Goal: among 9 crystals that contain rubidium, find one with a minimum direct gap of 3.3 eV, within 0.1 eV. Minimum direct gap is calculated one candidate at a time with HSE06 in VASP. For each candidate, volume per atom is already known from earlier calculations:

| candidate | structure | volume per atom (Å³) |
|---|---|---|
| RbMg4As2P | P4/mmm | 25.45 |
| Rb2PtCl6 | Fm-3m | 28.89 |
| RbLiS | P4/nmm | 23.61 |
| RbNbO3 | P4mm | 16.53 |
| Rb3TeF | Pm-3m | 34.29 |
| RbCdF3 | cubic perovskite | 17.71 |
| CsRbS | P4/nmm | 40.44 |
| Rb2Li2Br2O | I4/mmm | 24.60 |
| Rb2O | antifluorite | 26.04 |

Earlier results for crystals that contain rubidium show that a larger volume per atom mostly comes with a smaller minimum direct gap. This guides the choice of candidate.

First candidate: RbMg4As2P. Minimum direct gap: 2.0 eV. This lies below the target. A crystal with a smaller volume per atom is tried next: RbCdF3, at 17.71 Å³. The result is 6.8 eV. Linear estimate: volume per atom near 23.35 Å³. RbLiS, at 23.61 Å³, is nearest among those left and gives 3.9 eV. The last two points, joined by a straight line, reach the target at volume per atom ≈ 24.83 Å³. Next Rb2Li2Br2O (24.60 Å³): 3.4 eV. The result is close enough to 3.3 eV, so this crystal is the one. Search finished.